The aim is to identify the pressure for which KYS2 (R-3m) exhibits a lattice parameter a of 3.910 Å within 0.006 Å. The calculations employ PET-OMat-S+D3(BJ) as implemented in UPET. In the present work, only the settings 0, 2, 4 and 6 GPa were accessible to calculation.

The first run, at 0 GPa, gives 4.000 Å. The current value is too high. As pressure usually shortens the lattice parameters, the appropriate next setting is 4 GPa, for which the calculation returned 3.913 Å. At 4 GPa, the result of 3.913 Å satisfies the target of 3.910 Å, concluding the search after two runs.